Calculations with SevenNet-l3i5 in SevenNet are made for one candidate at a time to find which of 8 crystals of space group P-3m1 has an elastic constant C11 of 270.97 GPa to within 7.00 GPa.

Table of volumes per atom for all candidates, taken from earlier calculations:

| candidate | volume per atom (Å³) |
|---|---|
| PdRu | 14.8 |
| Ba3HfTi2O9 | 13.7 |
| Mn3Zn2Au | 14.7 |
| ZrMoN2 | 11.4 |
| Ni5CuSn6 | 17.6 |
| CoIr2Si6 | 14.6 |
| KTlI2 | 45.6 |
| Al3Ni2Rh | 12.7 |

In earlier results for crystals of space group P-3m1, volumes per atom and elastic constants C11 mostly moved in opposite directions: a larger volume per atom, a lower elastic constant C11. This trend guides the selection here.

1. Run 1: Ni5CuSn6, 133.40 GPa.
2. Since the result is below target, ZrMoN2 is chosen for its smaller volume per atom of 11.4 Å³. It gives 411.20 GPa.
3. The last two results, joined by a straight line, point to a volume per atom of roughly 14.5 Å³. Next: CoIr2Si6 (14.6 Å³), result 158.41 GPa.
4. Below target. The next candidate, Al3Ni2Rh, has a smaller volume per atom of 12.7 Å³ and returns 235.74 GPa.

Search stopped. Judging by the results and the rule that guided the search, the volume per atom of the wanted crystal should lie between 11.4 Å³ and 12.7 Å³. None of the candidates left untried has a volume per atom in that range. The closest result came from Al3Ni2Rh, at 235.74 GPa. In total, four runs were made.